Finding the strain along [110] under uniaxial stress that gives Mo (bcc) a chosen volume per atom

Here we search for the strain along [110] under uniaxial stress that gives Mo (bcc) a volume per atom of 15.084 Å³, to within 0.005 Å³. The calculations are done with LDA, using VASP. It helps to know from the start that runs are possible only at -1, -0.5, 0, +0.5 and +1 % and at no setting in between.

The search starts at +1 %, where the result is 15.170 Å³.

The value so far is too high. We know that stretching a crystal usually gives it more volume, so the next setting should lie on the side this points to. We try +0.5 %, which gives 15.142 Å³.

A linear estimate from the last two runs puts the target at about -0.54 %. The nearest setting we can use is -0.5 %, which gives 15.087 Å³.

This is close enough to the target of 15.084 Å³, so the search ends after three runs.